Searching among crystals that contain hafnium for a chosen formation energy

The task is to pick out, from 14 crystals that contain hafnium, one that has a formation energy of -0.6259 eV/atom within 0.1000 eV/atom. We calculate the formation energy for a single candidate at a time with PBEsol, run in ABINIT. We can draw on earlier calculations here, since they give the mean nearest-neighbour distance of every candidate. The table that follows summarizes them.

```
candidate,structure,mean nearest-neighbour distance (Å)
BaSrHfPbO6,Pmmm,2.24
HfTa3C4,I4/mmm,2.23
ZrHfPb2O6,I4mm,2.13
ZrHfO4,P-4m2,2.07
ZrHfO4,I-4m2,2.06
Mg2HfSnO6,P4/mmm,2.16
HfSi2,P6/mmm,2.51
HfTaAl4,F-43m,2.72
Sr2HfSnO6,P4/mmm,2.20
HfSnPb2O6,I4mm,2.14
HfZn2GeO6,R3,1.93
Hf3TiNi4Sn4,P-43m,2.59
HfSi2,Cmcm,2.55
HfTi,P4/mmm,2.99
```

We can let earlier results guide the search. Among crystals that contain hafnium, those with a larger mean nearest-neighbour distance have mostly also shown a higher formation energy.

The first candidate is HfTaAl4, and the calculation gives a formation energy of -0.3103 eV/atom.

This is too high, so we next try a crystal with a smaller mean nearest-neighbour distance: Hf3TiNi4Sn4, whose mean nearest-neighbour distance is 2.59 Å. It gives -0.6472 eV/atom.

That is close enough to -0.6259 eV/atom, which makes this crystal the one we wanted. We needed two runs to find it.